## Crystals of space group C2/m that contain selenium selected by band gap

Calculations with HSEsol in VASP 6.6.1, carried out for one candidate at a time, are used to find which of 8 crystals of space group C2/m that contain selenium has a band gap of 1.866 eV within 0.070 eV. A relaxation with r2SCAN+D3(BJ) preceded these calculations and supplied the crystal structures.

For each candidate, the mean atomic mass is available in advance:

| candidate | mean atomic mass (u) |
|---|---|
| Sb2TeSe2 | 106 |
| Sb4Te5Se | 120 |
| GaSe | 74 |
| InSe | 97 |
| Bi2Sb2Te3Se3 | 128 |
| HfTiSe3S | 83 |
| ZrHfSe3S | 90 |
| AlSe | 53 |

In earlier work on crystals of space group C2/m that contain selenium, crystals with a higher mean atomic mass were mostly found to have a smaller band gap. The search uses this tendency to select candidates.

Calculated first, InSe has a band gap of 1.575 eV. Since the result is too low, ZrHfSe3S is chosen next for its lower mean atomic mass (90 u). Its calculation yields 0.887 eV. The result for ZrHfSe3S moved away from the target, contrary to the rule of thumb, so the mean atomic mass does not determine the outcome alone. The search continues. As the result falls short of the target, the next candidate has a lower mean atomic mass. This is AlSe, at 53 u, which gives 1.890 eV. The result matches the target of 1.866 eV within the tolerance, so this is the crystal that was looked for.